This section looks for a crystal among 10 tin-doped crystals whose gap between filled and empty levels is 4.8 eV, within 0.2 eV. Candidates are calculated one after another with r2SCAN+D3(BJ)-ATM in the unnamed code.

Each candidate's distance to the site's neighbours comes from earlier calculations and is shown in the following table.

```json
[
  {"candidate": "Al4Se3S", "crystal structure": "P3m1", "defect": "Sn-doped, cell of 32 atoms", "mean distance to neighbours (Å)": 2.585},
  {"candidate": "HfTi3O8", "crystal structure": "Immm", "defect": "Sn-doped, cell of 36 atoms", "mean distance to neighbours (Å)": 2.050},
  {"candidate": "Si5GeC4", "crystal structure": "I-4", "defect": "Sn-doped, cell of 40 atoms", "mean distance to neighbours (Å)": 2.161},
  {"candidate": "Mg2GeO4", "crystal structure": "spinel", "defect": "Sn-doped, cell of 56 atoms", "mean distance to neighbours (Å)": 1.953},
  {"candidate": "CuPN2", "crystal structure": "I-42d", "defect": "Sn-doped, cell of 40 atoms", "mean distance to neighbours (Å)": 2.001},
  {"candidate": "Sc2Se3", "crystal structure": "R-3", "defect": "Sn-doped, cell of 40 atoms", "mean distance to neighbours (Å)": 2.804},
  {"candidate": "Sc2Ge2O7", "crystal structure": "C2/m", "defect": "Sn-doped, cell of 33 atoms", "mean distance to neighbours (Å)": 1.938},
  {"candidate": "AlCu2BS4", "crystal structure": "I-4", "defect": "Sn-doped, cell of 32 atoms", "mean distance to neighbours (Å)": 2.538},
  {"candidate": "GaS", "crystal structure": "P6_3/mmc", "defect": "Sn-doped, cell of 32 atoms", "mean distance to neighbours (Å)": 2.530},
  {"candidate": "Ga2CuAsSe2", "crystal structure": "I-4m2", "defect": "Sn-doped, cell of 54 atoms", "mean distance to neighbours (Å)": 2.514}
]
```

The choice of candidates follows a pattern seen in earlier results for tin-doped crystals: a larger distance to the site's neighbours mostly comes with a smaller gap between filled and empty levels. The first candidate is Sn-doped AlCu2BS4, and its gap between filled and empty levels comes out as 0.0 eV. Since the value is below the target, a candidate with a smaller distance to the site's neighbours is chosen: Sn-doped Sc2Ge2O7, at 1.938 Å. Its result is 4.7 eV. This is the crystal that was looked for, so the search ends here.